The task is to pick, from 10 crystals that contain magnesium, the one whose band gap is 3.0 eV within 0.1 eV. We work through the candidates one by one, using rMS-RPBEl in VASP. We already have the mean atomic mass for all the candidates, as listed here.

| candidate | mean atomic mass (u) |
|---|---|
| Mg2HfGeSe6 (R3) | 77 |
| MgHgS2 (P3m1) | 72 |
| MgSiSe3 (R-3) | 58 |
| Mg2Ge (antifluorite) | 40 |
| MgGeO3 (Cmcm) | 29 |
| MgP2O6 (C2/m) | 20 |
| MgCdS2 (P3m1) | 50 |
| MgBi2O6 (C2/m) | 60 |
| MgZnS2 (P3m1) | 38 |
| MgSb2O6 (C2/m) | 40 |

When we look at earlier results for crystals that contain magnesium, a higher mean atomic mass tends to go with a smaller band gap. That gives us a sensible way to choose. Our first calculation is for MgSiSe3, with a result of 1.2 eV. To bring the value up toward the target, we try MgZnS2, with a lower mean atomic mass of 38 u. The result is 2.8 eV. Too low. The next candidate should have a lower mean atomic mass, so we take MgGeO3, at 29 u, and get 3.0 eV. This lies within the tolerance, so the search ends with this crystal.